## Matching a set maximum zone-centre phonon frequency without LO shift within a group of crystals that contain zinc

A maximum zone-centre phonon frequency without LO shift of 324.35 cm⁻¹, within 6.00 cm⁻¹, is sought among 11 crystals that contain zinc. Candidates are calculated one after another with PET-OMAD-S in UPET 0.3.1.

The volume per atom of every candidate is known from earlier calculations. It is listed in the following table.

```
candidate,volume per atom (Å³)
Zn2Hg2SeS3 (P3m1),22.901
Zr3Zn4W3 (Amm2),16.396
ZnSnSb2 (I-42d),30.946
Zn3SbN (Pm-3m),14.993
SrZn4S5 (R-3m),17.655
CaZn2Pb2 (P4/nmm),24.958
Zn2TeSe (P3m1),25.176
ZnO (wurtzite),11.809
ZnCu2PbS4 (Pmn2_1),20.145
ZnCd2Se3 (I-4m2),26.108
Zn3Hg3TeS5 (P3m1),23.545
```

For crystals that contain zinc, earlier results link a larger volume per atom with a lower maximum zone-centre phonon frequency without LO shift in most cases. The choice of the next candidate followed this rule.

The first calculation, for Zn2Hg2SeS3, gives 310.18 cm⁻¹. The result is too low. The next crystal, ZnCu2PbS4, has a smaller volume per atom of 20.145 Å³. It yields 315.63 cm⁻¹. The last two results define a straight line. It reaches the target near a volume per atom of 15.735 Å³. Zr3Zn4W3, with 16.396 Å³, is closest. It yields 320.45 cm⁻¹. The value for Zr3Zn4W3 is 320.45 cm⁻¹, which meets the target of 324.35 cm⁻¹. Three runs were needed.